**Finding the biaxial strain in the (001) plane that sets the mean nearest-neighbour distance of Sr3ZrHf2O9 (P4/mmm)**

We look for the biaxial strain in the (001) plane at which Sr3ZrHf2O9 (P4/mmm) has a mean nearest-neighbour distance of 2.1844 Å, within 0.0030 Å. The runs use PET-MAD-S 1.6 in UPET 0.3.1. The search is limited to -3, -1.5, 0, +1.5 and +3 %. Runs at other settings are not possible.

Starting at 0 % yields 2.2300 Å. The value so far is too high. Since stretching a crystal usually moves its atoms apart, the next setting is -3 %. It gives 2.1824 Å. This lies within the tolerance of the target. The search took two runs.